# Which biaxial strain in its plane brings WMoSe2S2 (single layer) to the target minimum direct gap?

This part looks for the biaxial strain in its plane that gives WMoSe2S2 (single layer) a minimum direct gap of 1.466 eV, within 0.008 eV. All runs use PBEsol in the unnamed code. The settings we can compute are limited to 0, +0.75, +1.5 and +2.25 %.

The starting point is 0 %, with a result of 1.561 eV.
A first run at the outermost setting gave a value that was too high. The only way to go from there is toward the other end, so we tried +1.5 % next and got 1.461 eV.
This is close enough to the target of 1.466 eV, and the search ends after two runs.
To hit 1.466 eV exactly, interpolation between the runs points to about +1.425 %.